The aim was to find the strain along [001] under uniaxial stress at which the volume per atom of ScTa2AlO8 (P2) reached 10.878 Å³, within 0.007 Å³. Each run was a PBEsol calculation in VASP 6.6.1. The calculations could be set up only at the following settings: 0, +1, +2 and +3 %.

The first run, at +3 %, gave 10.967 Å³. The value so far was too high. Since stretching a crystal usually gives it more volume, the next run used +1 %, which gave 10.875 Å³. This met the target within the tolerance. In all, two runs were made. Between the runs, interpolation gave about +1.07 % as the setting for exactly 10.878 Å³.